For Sr2TaBiO6 (R-3), we seek the biaxial strain in the (0001) plane that brings the minimum direct gap to 2.57 eV, allowing a deviation of 0.01 eV. The values come from CP2K 2026.2 calculations with optB88-vdW. Calculations are available at 0, +1, +2 and +3 % and at no other settings.

We begin at +2 %, where the calculation yields 2.42 eV. With only one value, and that one below the target, the direction of the next step is not yet known. A run at +3 % is therefore added, giving 2.35 eV. Drawing a straight line through the two latest points, one expects the target at roughly -0.1 %. At 0 %, the nearest setting available, the calculation gives 2.57 eV. Since this falls within the tolerance, the search is complete.